Here is our question. Which of 11 crystals of four elements has a minimum direct gap of 2.30 eV, within 0.10 eV? We calculate the minimum direct gap for one candidate at a time, using PBE in VASP 6.6.1. We already know the volume per atom for every candidate from earlier calculations. Here they are.

| candidate | volume per atom (Å³) |
|---|---|
| NaScHf2O6 (I-42m) | 12.54 |
| Na3VP2Cl2 (Fmm2) | 28.80 |
| NbPbAsO6 (P312) | 14.16 |
| Al10SbAsP8 (Pm) | 21.94 |
| Mg2SiGeO6 (Cc) | 11.73 |
| LaYSi2O7 (C2) | 14.04 |
| ZnPb3Se3S (R3m) | 32.63 |
| Ba3Nb2PbO9 (P-3m1) | 16.41 |
| BaCeNCl3 (Ima2) | 26.29 |
| MgCd2SeS2 (Imm2) | 26.26 |
| CdHgTeS (P2) | 28.26 |

Earlier results for crystals of four elements show a trend. Those with a larger volume per atom mostly have a smaller minimum direct gap. We use this to guide our choice.

We start with Al10SbAsP8. The calculation gives 0.45 eV. This falls short of the target. Next we look for a smaller volume per atom. We take Mg2SiGeO6, whose volume per atom is 11.73 Å³. It yields 3.60 eV. A linear estimate from the last two results places the target near a volume per atom of 15.94 Å³. The closest remaining candidate is Ba3Nb2PbO9, at 16.41 Å³, giving 2.36 eV. So this crystal matches the target of 2.30 eV. We can stop the search now.